Screening of crystals that contain zinc for a given effective electron mass

Objective: an effective electron mass of 0.53 mₑ ± 0.01 mₑ among 14 crystals that contain zinc. Method: TPSS in VASP, one candidate per run. The geometries were taken from a previous relaxation with PBEsol. The candidates and their band gaps, as obtained in earlier calculations, are listed here.

| candidate | structure | band gap (eV) |
|---|---|---|
| Zn10TeSe8S | Cm | 1.189 |
| ZnCdTe2 | P3m1 | 1.030 |
| MgZn2Se3 | I-4m2 | 1.904 |
| Zn3CdS4 | P3m1 | 1.830 |
| Zn4Te3Se | R3m | 0.892 |
| Zn3CdO4 | P-43m | 0.335 |
| ZnCdSe2 | P3m1 | 0.977 |
| Zn2SiO4 | I-42d | 2.915 |
| ZnPbSeS | P3m1 | 0.888 |
| Mg2Zn2SiGeO8 | Cm | 2.300 |
| Zn3CdO4 | Amm2 | 0.406 |
| Mg5ZnHg2Te4S4 | P1 | 0.715 |
| Cs4ZnCl6 | Im-3m | 4.339 |
| MgZn2In2O6 | R3m | 1.035 |

The choice of candidates follows a trend seen earlier for crystals that contain zinc. Where the band gap is larger, the effective electron mass is mostly larger as well.

The search begins with Zn2SiO4, for which the result is 0.33 mₑ.

This is too low, so a crystal with a larger band gap is next: Cs4ZnCl6, with 4.339 eV. It gives 0.52 mₑ.

The value agrees with 0.53 mₑ within tolerance, which identifies this crystal as the one being searched for.